### Screening of crystals of two elements by electronic permittivity

Target for this search: an electronic permittivity of 3.11, within 0.20, among 9 crystals of two elements. The candidates are calculated one by one with PBE+D3(BJ) in the unnamed code.

The candidates and their minimum direct gap, as obtained in earlier calculations, are as follows.

```
candidate	minimum direct gap (eV)
WSe2 (P6_3/mmc)	1.566
ZnSe (P4/nmm)	1.560
TaF5 (I4/m)	5.176
SiC (wurtzite)	3.985
AlCl3 (C2/m)	5.207
AlS (P6_3mc)	2.411
V2O5 (Pmmn)	2.115
SbI3 (R-3)	2.020
TiCl4 (C2/c)	2.464
```

Among crystals of two elements, a larger minimum direct gap has in earlier results mostly gone with a lower electronic permittivity, and the selection is made accordingly.

The first calculation, for ZnSe, yielded 7.64. The value lies above the target. The next calculation was for SiC, which has a larger minimum direct gap (3.985 eV), and the result was 7.02. Too high. Following the rule of thumb, AlCl3 was chosen next for its larger minimum direct gap of 5.207 eV, and it gave 3.10. The result matches the target of 3.11, so this is the crystal that was looked for. The search took three runs.